# Search over biaxial strain in the (010) plane for a set mean nearest-neighbour distance in AlAg (Pmmn)

For AlAg (Pmmn), the question is which biaxial strain in the (010) plane gives a mean nearest-neighbour distance of 2.7892 Å, to within 0.0040 Å. It is answered with RPBE calculations in VASP 6.6.1. No settings other than -1.2, 0, +1.2 and +2.4 % are available for calculation.

The search starts at 0 %, which gives 2.7376 Å. Current value: too low. As stretching a crystal usually moves its atoms apart, the search turns to +1.2 %, which returns 2.7628 Å.

The straight line through the two most recent runs meets the target at about +2.5 %. At +2.4 %, the nearest setting, the result is 2.7910 Å. This is within the tolerance, so the search ends.